This search covers 12 crystals that contain oxygen. It looks for a density of 2.12 g/cm³, within 0.20 g/cm³. Each run is an LDA calculation in GPAW for a single candidate.

Known mean atomic masses of the candidates:

\begin{tabular}{lrr}
\hline
candidate & structure & mean atomic mass (u) \\
\hline
PbTiO3 & P4mm & 60.6 \\
TiVPb2O6 & P4/mmm & 60.9 \\
CaTaNO2 & P4/mmm & 53.4 \\
BaCaTi2O6 & P4/mmm & 36.9 \\
BaSr2Sn3O6 & C2 & 63.7 \\
LiTaO3 & Cmcm & 47.2 \\
MgSO4 & I-4 & 20.1 \\
ZrHfO4 & I-4m2 & 55.6 \\
BaTiO3 & cubic perovskite & 46.6 \\
ZrWO5 & I4mm & 50.7 \\
BaSrHf2O6 & Amm2 & 67.8 \\
BaCaSn2O6 & P4/mmm & 51.1 \\
\hline
\end{tabular}

For crystals that contain oxygen, earlier results link the mean atomic mass to the density. A higher mean atomic mass mostly means a higher density. Candidates are chosen accordingly.

1. The search starts with PbTiO3. The calculated density is 8.32 g/cm³.
2. Too high. The next pick is MgSO4, whose mean atomic mass is lower, at 20.1 u. It gives 2.02 g/cm³.

This crystal matches the target of 2.12 g/cm³. The search is complete after two runs.